The aim is to find which of 12 crystals of space group P-6 that contain nitrogen has a band gap of 1.4 eV, within 0.1 eV. The band gap is calculated for one candidate at a time with PBE in the unnamed code. Earlier calculations provide the volume per atom for all candidates, as listed below.

| candidate | volume per atom (Å³) |
|---|---|
| Hf3Sn3N8 | 17.209 |
| Zr3Si3N8 | 13.859 |
| Sc3V3N8 | 14.664 |
| Ge3Sn3N8 | 14.714 |
| Hf3Si3N8 | 13.727 |
| Zr3Sn3N8 | 17.394 |
| Ti3Si3N8 | 12.325 |
| Si3Ge3N8 | 11.620 |
| Ti3Sn3N8 | 15.587 |
| V3In3N8 | 15.254 |
| Hf3Ge3N8 | 14.998 |
| Ba3SrH6Se12N2 | 24.429 |

For crystals of space group P-6 that contain nitrogen, earlier results indicate that the band gap is mostly smaller when the volume per atom is larger. This rule guided the next choice.

1. For the first candidate, Zr3Si3N8, the result is 2.1 eV.
2. The value is above the target, and Hf3Sn3N8, with a larger volume per atom of 17.209 Å³, is tried next. It gives 1.1 eV.
3. A straight line through the last two results puts the target at a volume per atom of about 16.204 Å³. Of the candidates left, Ti3Sn3N8 comes nearest, with 15.587 Å³, and it gives 1.5 eV.

With this result the search is complete: this crystal is the one required.